**Tuning the mean nearest-neighbour distance of Ni2Pd2SiGe (P-6) by shear strain between [0001] and [1-100]**

We want the shear strain between [0001] and [1-100] at which Ni2Pd2SiGe (P-6) has a mean nearest-neighbour distance of 2.391 Å, with a tolerance of 0.001 Å. Each run is a SevenNet-l3i5 calculation in SevenNet. Runs can be done at 0, +1.8, +3.6 and +5.4 %, and at no other setting.

We start at 0 %. The result is 2.405 Å. The result of the first run, made at the edge of the range of settings, was above the target. This leaves settings on one side only. Of these, +1.8 % is run next, with the result 2.400 Å. A linear estimate from the last two runs puts the target near +5.0 %. We use the closest available setting, +5.4 %. It gives 2.391 Å. This is within the tolerance, so the search ends.